**Searching crystals of space group R3m that contain selenium for a target formation energy**

Among 13 crystals of space group R3m that contain selenium, one with a formation energy of -0.21 eV/atom to within 0.02 eV/atom is sought. Each candidate in turn is calculated with PBE+D3(BJ) in Quantum ESPRESSO. Previous calculations provide the volume per atom for all candidates.

```
candidate      volume per atom (Å³)
Al2SeS                       22.898
GaSbTe2Se                    26.928
Bi2Sb2Te3Se3                 29.657
ZnCd2HgSe2S2                 25.511
Ga4TeSe2S                    24.904
InSe                         29.188
AlGa3Ag4Se4O4                16.853
AlGaTl2Te2Se2                29.749
Al3GaAg4Se4O4                16.777
Sb2Te2Se                     29.549
GaAgSeS                      21.754
GaInSe2                      26.583
Al4TeSeS2                    24.249
```

The choice of candidates rests on earlier results for crystals of space group R3m that contain selenium: in these, a larger volume per atom usually comes with a higher formation energy. The calculation for the first candidate, GaInSe2, yields -0.49 eV/atom. The result is too low. The next candidate therefore has a larger volume per atom: Bi2Sb2Te3Se3, at 29.657 Å³, which gives -0.27 eV/atom. This is too low, so a crystal with a larger volume per atom comes next: AlGaTl2Te2Se2, with a volume per atom of 29.749 Å³. It gives -0.21 eV/atom. With this result the search is complete after three runs, and this crystal is the one sought.